Which of the 8 sheets that contain bromine has an ionisation energy of 6.821 eV, to within 0.080 eV? The ionisation energy is calculated for one candidate at a time with HSEsol in VASP 6.6.1. These calculations start from structures that had already been relaxed with PBE. The band gap of each candidate is known from earlier calculations and is listed below.

```
candidate,band gap (eV)
GeSnBrN,1.327
Ge2BrN,1.500
BiSbBr6,3.220
Sn2BrN,1.057
PbBr2,3.531
CrBr3,3.079
SnPbBr4,2.946
SnPbI2Br2,2.693
```

The choice of candidate is guided by earlier results for sheets that contain bromine: in these, the band gap and ionisation energy mostly rise together, so a larger band gap points to a higher ionisation energy.

First, CrBr3 is calculated, giving 7.680 eV.

Too high. The next choice is SnPbI2Br2, whose band gap of 2.693 eV is smaller, and it yields 6.845 eV.

The value is close enough to 6.821 eV, so this is the crystal required.